At which share of Sc replaced by Ga does the formation energy of Sc3AlN4 (C2/m) reach -0.8138 eV/atom, to within 0.0700 eV/atom? Calculations with SevenNet-l3i5 in SevenNet are used to find out. The choice of settings is limited to 0, 33.3, 66.7 and 100 %, and no further values can be calculated.

We begin at 100 %, which gives -0.3023 eV/atom. With the first setting already at the limit of the range and its result too high, every remaining candidate lies on one side. Next in line is 33.3 %, with a result of -1.2384 eV/atom. The last two points, joined by a straight line, reach the target at about 64 %. The closest available setting, 66.7 %, gives -0.7871 eV/atom. This is within the tolerance of the target, and the search is complete.